Among 12 crystals of space group R3m, I want one whose mean nearest-neighbour distance is 2.84 Å, within 0.04 Å. I run rev-vdW-DF2 in VASP, one candidate after another. Each candidate with its known mean atomic mass:

```json
[
  {"candidate": "TiNbCN", "mean atomic mass (u)": 41.70},
  {"candidate": "BaRuN2", "mean atomic mass (u)": 66.60},
  {"candidate": "ZrSi3Ge2C2", "mean atomic mass (u)": 43.10},
  {"candidate": "GaAgSeS", "mean atomic mass (u)": 72.16},
  {"candidate": "PdPtS2", "mean atomic mass (u)": 91.41},
  {"candidate": "In2Ge2Te4S", "mean atomic mass (u)": 101.93},
  {"candidate": "TiTe2", "mean atomic mass (u)": 101.02},
  {"candidate": "GeBi2Te2Se2", "mean atomic mass (u)": 129.10},
  {"candidate": "Si4Ge2SnC3", "mean atomic mass (u)": 41.23},
  {"candidate": "Sb2Te2Se", "mean atomic mass (u)": 115.54},
  {"candidate": "HfSi4SnC4", "mean atomic mass (u)": 45.76},
  {"candidate": "Sc2Ge3Te6", "mean atomic mass (u)": 97.58}
]
```

I rely on a trend seen in earlier results for crystals of space group R3m: a higher mean atomic mass usually means a larger mean nearest-neighbour distance.

BaRuN2 comes first. It gives 2.04 Å. Too low a result was obtained, and the next candidate, GeBi2Te2Se2, was picked for its higher mean atomic mass of 129.10 u. Its result is 2.93 Å. A linear estimate gives a mean atomic mass of about 122.78 u. Among the remaining candidates, Sb2Te2Se is closest with 115.54 u. It gives 2.98 Å. Sb2Te2Se went the wrong way, contrary to the rule of thumb. The mean atomic mass does not decide everything. The search goes on. Since the value is too high, In2Ge2Te4S is calculated next for its lower mean atomic mass of 101.93 u. The result is 2.84 Å. This is the crystal I was looking for.